For Ge2N2O (Cmc2_1), the aim is to find the biaxial strain in the (010) plane at which the minimum direct gap comes to 2.815 eV, within 0.020 eV, using PBE calculations in GPAW. Within this work, runs are possible at -3, -2, -1 and 0 % and at no other settings.

The first run, at −3 %, gives 2.987 eV. A value that is too high at an end of the range leaves just one direction to go. So the search moves to −2 %. This run gives 2.924 eV. A straight line through the last two runs reaches the target at about −0.3 %. The nearest available setting is 0 %, and it gives 2.658 eV. From a straight line through the last two points, about −1.2 % should reach the target. Running at the nearest setting, −1 %, gives 2.803 eV. This is within the tolerance, so the search ends here.